Selection among crystals of space group R3m by minimum direct gap

Which of 8 crystals of space group R3m has a minimum direct gap of 1.96 eV, within 0.09 eV, is determined by calculating the minimum direct gap of one candidate at a time with HSE12s in the unnamed code. Geometries were taken from a prior relaxation with r2SCAN.

For each candidate, the mean atomic mass is known in advance. The values are as follows.

```
candidate	mean atomic mass (u)
RbKNb2O6	41
CsKNb2O6	45
ZnS	49
Zn5Cd2Te7	103
Zn5Cd2S7	55
KLiNb2O6	33
KNaNb2O6	34
Zn5Cd2Se7	79
```

The selection relies on a trend seen in earlier results for crystals of space group R3m: a higher mean atomic mass mostly accompanies a smaller minimum direct gap. For the first candidate, RbKNb2O6, the minimum direct gap comes out as 4.04 eV. With the value too high, the next choice is Zn5Cd2Se7, whose mean atomic mass of 79 u is higher. The calculation gives 1.95 eV. With this result the target of 1.96 eV is met within the tolerance, and the search among the crystals ends here.